Runs with PBEsol in the unnamed plane-wave code determine at which share of Ti replaced by Sn the density of Na2TiO3 (C2/c) comes to 4.56 g/cm³, within 0.06 g/cm³. Runs can be made at 0, 25, 50, 75 and 100 % and at no other settings.

Starting at 25 %, the result is 3.93 g/cm³. Since the value is too low and one point gives no direction, 0 % is tried next, giving 3.60 g/cm³. A linear estimate from the last two runs gives about 73 %. The closest setting available is 75 %, which yields 4.55 g/cm³. The result meets the target of 4.56 g/cm³ within tolerance, so the search stops here, after three runs.

The runs, listed in the order in which they were made:

| share replaced (%) | density (g/cm³) |
|---|---|
| 25 | 3.93 |
| 0 | 3.60 |
| 75 | 4.55 |